### The biaxial strain in its plane at which ZrHfSnS6 (single layer) reaches a target minimum direct gap

At which biaxial strain in its plane does the minimum direct gap of ZrHfSnS6 (single layer) come to 2.10 eV, within 0.01 eV? We determine this with HSE06 in VASP. We use crystal structures that were relaxed beforehand with PBE. The available settings are -1.2, 0, +1.2 and +2.4 %, and no others.

A first calculation at 0 % gives 2.00 eV. This lies below the target, and a single run does not show which way to go, so we make a second run at +2.4 %, which gives 1.82 eV. The last two runs, joined by a straight line, point to about -1.3 %. At -1.2 %, the nearest available setting, the result is 2.09 eV. This lies within the tolerance of the target, so the search ends.